At what share of As replaced by P does AlGa3SbAs3 (Cm) reach a lattice parameter b of 4.033 Å, to within 0.007 Å? Calculations with PET-OMAD-S in UPET can settle this. You can't pick an arbitrary value here. Runs are possible only at 0, 33.3, 66.7, 83.3 and 100 %.

The run at 0 % is the starting point, and it yields 4.081 Å.

Too high on the first try, and that try was already at one end of the range. So the remaining candidates all lie on one side, and the next run uses 33.3 %, giving 4.035 Å. That is within the tolerance, so the search stops here.